The question is which of 12 crystals of four elements reaches a density of 9.141 g/cm³, within 0.200 g/cm³. I compute the candidates one by one with PET-OMat-S in UPET.

For all candidates, the mean atomic mass is known in advance:

| candidate | structure | mean atomic mass (u) |
|---|---|---|
| HfTiTaAl9 | Fmm2 | 54.18 |
| TiPd6Si3Ge3 | P-6m2 | 76.04 |
| Ba2YNbO6 | P4/mmm | 55.25 |
| YNb3Mn3Ge6 | P6mm | 74.48 |
| Y2GaBN4 | Cm | 39.30 |
| VWCN | I-4m2 | 65.20 |
| Hf4Al6CuAu | C2/m | 94.70 |
| Zn2GeAsP | P4mm | 61.86 |
| Ca2Zr2S3O3 | Fmm2 | 40.68 |
| CoAgAu4Sn6 | P3m1 | 138.91 |
| Y3V3Tl2C2 | P-4m2 | 85.23 |
| NiCu4AgSn2 | R3m | 82.27 |

Earlier results for crystals of four elements show that those with a higher mean atomic mass mostly have a higher density. I used this to choose among the candidates. I start with CoAgAu4Sn6, whose density comes out at 10.209 g/cm³. That is too high, so I take a crystal with a lower mean atomic mass next: Y3V3Tl2C2, with 85.23 u. It gives 7.479 g/cm³. To bring the value up, I pick Hf4Al6CuAu, with a higher mean atomic mass (94.70 u), and get 9.216 g/cm³. This crystal meets the target of 9.141 g/cm³, which ends the search.